## Finding, among crystals of space group P6_3/mmc that contain aluminium, a crystal that meets a required density

This section follows a search among 11 crystals of space group P6_3/mmc that contain aluminium for a density of 4.07 g/cm³, within 0.20 g/cm³, in which the candidates are calculated one at a time with PBEsol in Quantum ESPRESSO 7.5.

For guidance we have the mean atomic mass of each candidate, which is known in advance and given in the following table.

```json
[
  {"candidate": "LaAlO3", "mean atomic mass (u)": 42.78},
  {"candidate": "Al", "mean atomic mass (u)": 26.98},
  {"candidate": "AlMo3C2", "mean atomic mass (u)": 56.48},
  {"candidate": "Zr4AlN3", "mean atomic mass (u)": 54.24},
  {"candidate": "Ta2Al3C4", "mean atomic mass (u)": 54.54},
  {"candidate": "V3AlC2", "mean atomic mass (u)": 33.97},
  {"candidate": "La3Al", "mean atomic mass (u)": 110.93},
  {"candidate": "Ti4AlN3", "mean atomic mass (u)": 32.56},
  {"candidate": "Ti3Al", "mean atomic mass (u)": 42.65},
  {"candidate": "Hf4AlN3", "mean atomic mass (u)": 97.87},
  {"candidate": "Nb2AlC", "mean atomic mass (u)": 56.20}
]
```

The candidates are chosen with a rule drawn from earlier results for crystals of space group P6_3/mmc that contain aluminium, in which those with a higher mean atomic mass have mostly shown a higher density.

The first candidate is Ta2Al3C4, whose density comes out as 8.19 g/cm³.

To bring the result down, a crystal with a lower mean atomic mass is chosen, namely Al at 26.98 u, and it yields 2.76 g/cm³.

A straight line through the last two results puts the target at a mean atomic mass of about 33.63 u. Of the candidates left, V3AlC2 comes nearest, with 33.97 u, and it gives 5.28 g/cm³.

On a linear estimate from the last two results, the target corresponds to a mean atomic mass of roughly 30.61 u. The closest remaining candidate is Ti4AlN3, at 32.56 u, which yields 4.89 g/cm³.

Taken together, the results so far and the rule that guided the search place the wanted crystal at a mean atomic mass between 26.98 u and 32.56 u. None of the candidates not yet computed falls within that interval, so the search ends here without a match. The closest result was that of Ti4AlN3, at 4.89 g/cm³.